**Finding a crystal with a given formation energy among crystals that contain tin**

The target is a formation energy of -1.3504 eV/atom, within 0.0800 eV/atom. The candidates are 13 crystals that contain tin. Each is calculated in turn with r2SCAN+D3(BJ)-ATM in the unnamed code.

The volumes per atom below are taken from earlier calculations, one per candidate.

| candidate | structure | volume per atom (Å³) |
|---|---|---|
| Sn3N4 | I-43d | 14.71 |
| Sn2CO6 | C222 | 16.26 |
| CdCu3SiSnO8 | R3m | 11.13 |
| MgIn2SnO6 | P-6m2 | 12.53 |
| In2Sn | antifluorite | 30.28 |
| HfNb2SnS8 | P3m1 | 21.23 |
| WSnSeS3 | P3m1 | 20.97 |
| Zn3CdSiSnO8 | R3m | 11.13 |
| Zn4SiSnO8 | F-43m | 10.56 |
| ZnAg2SnS4 | I-4 | 22.68 |
| SiGeSn2O8 | Imm2 | 10.27 |
| ZnSn3O4 | Fmm2 | 16.88 |
| TiNb2SnS8 | P3m1 | 20.44 |

For crystals that contain tin, volumes per atom and formation energies mostly rise together in earlier results. So a larger volume per atom points to a higher formation energy. The choice follows this rule.

The first candidate is TiNb2SnS8. Its formation energy comes out as -1.1416 eV/atom. The result lies above the target. So we move to a smaller volume per atom. ZnSn3O4, with 16.88 Å³, gives -1.3393 eV/atom. The result meets -1.3504 eV/atom. So this crystal is the answer.